At what biaxial strain in the (001) plane does the strain normal to the plane of Zn2Si (antifluorite) come to -1.2 %, within 0.3 %? This is answered by calculations with LDA, carried out in the unnamed code. The settings covered by the runs are -2, -1, +1 and +2 %. No other settings can be checked with this data.

At -2 %, the first calculation gives 2.7 %. We know that a crystal that is stretched in a plane usually gets thinner across it. With the value so far too high, the next run is placed at +1 %. It gives -1.3 %. Since this falls within the tolerance, the search is complete.